## Finding the pressure that gives PbBi2Te4 (I-4m2) a chosen lattice parameter c

Using LDA in CP2K 2026.2, we look for the pressure at which PbBi2Te4 (I-4m2) has a lattice parameter c of 11.9700 Å, give or take 0.0500 Å. Only the settings 0, 1.5, 3 and 6 GPa can be used for runs.

We start at 1.5 GPa and obtain 12.2367 Å.

So far the result is too high, and pressure usually shortens the lattice parameters. The search therefore moves to 3 GPa, on the side that corrects this, and obtains 12.0885 Å.

Still short of the target after a step in the right direction, we go on to 6 GPa. The result is 11.8542 Å.

The target of 11.9700 Å lies between the results for 3 GPa and 6 GPa, which are neighbouring settings, but neither result is within the tolerance. The closer of the two is 6 GPa, with 11.8542 Å. A straight line between the two results reaches the target at about 4.5 GPa.